**Going through films with (11-20) faces that contain phosphorus to match an electron affinity**

Let's search 10 films with (11-20) faces that contain phosphorus for one whose electron affinity comes to 4.161 eV, within 0.030 eV, calculating one candidate at a time with WC in GPAW 26.7.0. Before any of these calculations, the crystal structures had been relaxed with PBEsol, which is another method.

From earlier calculations we already know the band gap of each candidate:

| candidate | crystal structure | film | band gap (eV) |
|---|---|---|---|
| In3SbPN(11-20) | P3m1 | 8.1 Å | 0.216 |
| AlGaPN(11-20) | P3m1 | 5.3 Å | 1.026 |
| AlP(11-20) | wurtzite | 11.6 Å | 1.741 |
| Al2GaP3(11-20) | P3m1 | 7.7 Å | 1.258 |
| Ga4AsPN2(11-20) | – | 7 Å, P at the surface | 0.652 |
| AlGaInP3(11-20) | P3m1 | 4.0 Å | 1.982 |
| Li3AgPCl(11-20) | R3m | 14.2 Å | 1.502 |
| Al2SbP(11-20) | R3m | 8.2 Å | 0.878 |
| AlIn3P4(11-20) | P3m1 | 10.2 Å | 1.466 |
| AlBPN(11-20) | R3m | 7.9 Å | 0.903 |

Earlier results for films with (11-20) faces that contain phosphorus show that those with a larger band gap mostly have a smaller electron affinity, so we use that to choose.

The search opens with AlP(11-20), with an electron affinity of 4.042 eV.

The result lies below the target. The next candidate therefore has a smaller band gap, namely Li3AgPCl(11-20) at 1.502 eV, and gives 2.817 eV.

Here the rule of thumb fails, since Li3AgPCl(11-20) ends up further from the target, so something besides the band gap plays a part. With the result too low, the search moves to In3SbPN(11-20), whose band gap of 0.216 eV is smaller, and obtains 4.314 eV.

The value is too high. A crystal with a larger band gap is taken next, Al2SbP(11-20) (0.878 eV), and gives 4.162 eV.

So this is the crystal we were looking for.